## Shear modulus among crystals that contain tin

For 11 crystals that contain tin, the shear modulus is calculated successively with SevenNet-0 in SevenNet 0.13.0 until one is found with a value of 40 GPa, within 2 GPa. Earlier calculations provide the mean nearest-neighbour distance of each candidate, as listed in the following table.

| candidate | structure | mean nearest-neighbour distance (Å) |
|---|---|---|
| Mg6ZnSn | P4/mmm | 3.060 |
| NiAu2Pd3Sn2 | Pmm2 | 2.795 |
| Mn6GeSnC2 | P4/mmm | 2.063 |
| Sn6Te5Se | C2/m | 3.113 |
| Si2GeSn3S12 | P1 | 2.245 |
| Zr2SnPbO6 | P4/mmm | 2.274 |
| Ti2MnSnO6 | R3 | 1.977 |
| Li2SnF6 | P-31m | 2.022 |
| CuAgHgSnSe4 | Aem2 | 2.539 |
| TiSn3Se8 | R-3m | 2.653 |
| SrCaSn2O6 | P4/mmm | 2.209 |

Prior results for crystals that contain tin suggest that the shear modulus is mostly lower where the mean nearest-neighbour distance is larger, and the search makes use of this relation.

For Sn6Te5Se, the first candidate, the shear modulus is found to be 21 GPa. As the result is too low, NiAu2Pd3Sn2 is chosen next, its mean nearest-neighbour distance of 2.795 Å being smaller. It produces 8 GPa. The result for NiAu2Pd3Sn2 moved away from the target, contrary to the rule of thumb, which shows that the mean nearest-neighbour distance does not determine the outcome alone. The search continues nonetheless. As the result is too low, Si2GeSn3S12 is chosen next, its mean nearest-neighbour distance of 2.245 Å being smaller. It produces 11 GPa. Because this value is below the target, the next calculation concerns Ti2MnSnO6, whose mean nearest-neighbour distance is smaller, at 1.977 Å. It returns 41 GPa. The value lies within the tolerance of the target, and the crystal sought has been identified after four runs.